Tuning the mean nearest-neighbour distance of ZnTe (P6_3mc) by pressure

To establish the pressure at which the mean nearest-neighbour distance of ZnTe (P6_3mc) equaled 2.60 Å to within 0.01 Å, a series of HSE06 calculations was run in the unnamed plane-wave code. Only the settings 0, 1, 2 and 4 GPa were available for the calculations.

The starting point was 1 GPa, with a result of 2.64 Å. Because pressure usually brings the atoms closer together and the last result was too high, the search proceeded to 2 GPa. This run gave 2.63 Å. A straight line through the last two runs reached the target at about 5.0 GPa. The nearest available setting, 4 GPa, gave 2.60 Å. The result was accordingly accepted as matching the target of 2.60 Å, and the search was stopped.